### Finding a crystal with a given maximum zone-centre phonon frequency without LO shift among crystals that contain indium

The question is which of 11 crystals that contain indium has a maximum zone-centre phonon frequency without LO shift of 199 cm⁻¹, within 20 cm⁻¹. It is answered by calculating the maximum zone-centre phonon frequency without LO shift of the candidates one by one, with vdW-DF-cx in SIESTA.

The volume per atom of each candidate is known from earlier calculations and is listed in the following table.

```
candidate     structure  volume per atom (Å³)
GaIn2Sb3           Imm2                  33.5
Ga3InTe2Se2        P3m1                  28.9
InWO4              Cmmm                  12.3
AlInSbAs           Pmm2                  29.1
LuInCu2         Heusler                  16.9
InP            wurtzite                  26.2
AlInPCl             R3m                  23.3
Sc2GaInS6            R3                  20.7
Li2InNi           F-43m                  14.9
InBrO              Pmmn                  22.1
LuIn3        Cu3Au type                  23.5
```

In earlier results for crystals that contain indium, crystals with a larger volume per atom mostly showed a lower maximum zone-centre phonon frequency without LO shift. Candidates are therefore picked with this trend in mind.

To begin with, the maximum zone-centre phonon frequency without LO shift of AlInSbAs is calculated. It is 327 cm⁻¹.

The value is too high. The next candidate is therefore GaIn2Sb3, whose volume per atom of 33.5 Å³ is larger, and 209 cm⁻¹ is found for it.

Since the result is close enough to the target, 199 cm⁻¹, this crystal is taken as the answer.